This entry searches for the biaxial strain in the (001) plane at which the volume per atom of NbS3 (P-1) is 18.62 Å³, allowing 0.04 Å³. HSE06+D3 calculations in VASP 6.6.1 supply the values. The setup allows runs at -1.6, -0.8, 0, +0.8 and +1.6 %, with no settings in between or beyond these.

I start at 0 %, which gives 19.04 Å³. So far the result is too high. It is known that stretching a crystal usually gives it more volume. That points to −1.6 % as the next setting, and it gives 18.62 Å³. The result is within the tolerance, so no further runs are needed. The search took two runs in total.